The aim of this part is to find the biaxial strain in its plane at which the film height of InSe (single layer) reaches 5.46 Å, to within 0.01 Å, using PBE calculations in GPAW 26.7.0. Only the settings -2, -1, 0, +1 and +2 % were available for the runs.

The first run, at +1 %, gives 5.33 Å. Since the value is too low and a single run cannot tell which direction to move in, a second run at -1 % was needed, and it gives 5.42 Å. A linear estimate from the last two runs puts the target near -1.9 %, so I chose the nearest available setting, -2 %, where the result is 5.46 Å. This value is sufficiently close to the target, and so no further runs were needed.